Tuning the lattice parameter a of AlIn3As3P (Pm) through the pressure

The aim of this part of the work was to locate the pressure for which the lattice parameter a of AlIn3As3P (Pm) equals 5.85 Å within a tolerance of 0.01 Å. The calculations were carried out with PBE in GPAW 26.7.0. Since runs are possible only at 0, 1.5, 3, 4.5 and 6 GPa, the answer is restricted to these values.

Starting at 0 GPa, we obtain 5.99 Å. It is known that pressure usually shortens the lattice parameters. As the current result was too high, this pointed to 1.5 GPa as the next setting, and the run there gave 5.94 Å.

Drawing a straight line through the last two points suggests that the target is reached at roughly 4.2 GPa. At the nearest available setting, 4.5 GPa, the calculation yields 5.85 Å. The result is thus within the tolerance, and the search concluded after three runs in total.

A complete record of the runs discussed above is given in the table that follows, in the order of their execution.

```
pressure (GPa)  a (Å)
0                5.99
1.5              5.94
4.5              5.85
```